# Reaching a chosen strain normal to the plane in Ga2InN3 (P3m1) by adjusting biaxial strain in the (0001) plane

The question here concerns Ga2InN3 (P3m1): what biaxial strain in the (0001) plane brings its strain normal to the plane to -0.507 %, give or take 0.100 %? Calculations with PBEsol, carried out in VASP 6.6.1, provide the answer. The settings available for the runs are limited to -2, -1, +1 and +2 %.

A first calculation at -2 % returns 1.096 %. The result up to this point is too high. It is known that a crystal that is stretched in a plane usually gets thinner across it, so the setting has to be shifted accordingly, and with -1 % the calculation gives 0.535 %. If the last two results are joined by a straight line, the target falls at about +0.9 %. The closest setting on offer is +1 %, which gives -0.550 %. That is within the tolerance around the target of -0.507 %, which brings the search to an end.